Which of 10 crystals of three elements has a Young's modulus of 408.1 GPa, within 9.0 GPa? We calculate the Young's modulus for one candidate at a time with SevenNet-l3i5 in SevenNet 0.13.0. The table below gives the volume per atom for each candidate, as obtained in earlier calculations.

| candidate | structure | volume per atom (Å³) |
|---|---|---|
| TiCuSb | P6_3/mmc | 16.88 |
| BaNbO3 | cubic perovskite | 14.34 |
| PdIrRe6 | P-6m2 | 14.94 |
| KBiF4 | Cmmm | 21.23 |
| AlB2N3 | Imm2 | 7.37 |
| ScCdGe | P6_3mc | 20.47 |
| Hf3VO8 | C2/m | 12.11 |
| LiAlTe2 | R-3m | 24.92 |
| Mn2SiO4 | spinel | 11.05 |
| Si3SnO8 | C2 | 16.46 |

Earlier results for crystals of three elements show that those with a larger volume per atom mostly have a lower Young's modulus, and we use this to guide the choice.

Our first choice is LiAlTe2. Its Young's modulus is 45.6 GPa.

Too low, so we move to a smaller volume per atom and try Mn2SiO4 (11.05 Å³). Its result is 120.6 GPa.

To bring the result up, we choose AlB2N3, whose volume per atom is smaller at 7.37 Å³. The calculation gives 414.3 GPa.

This is the crystal we were looking for, and the search ends here.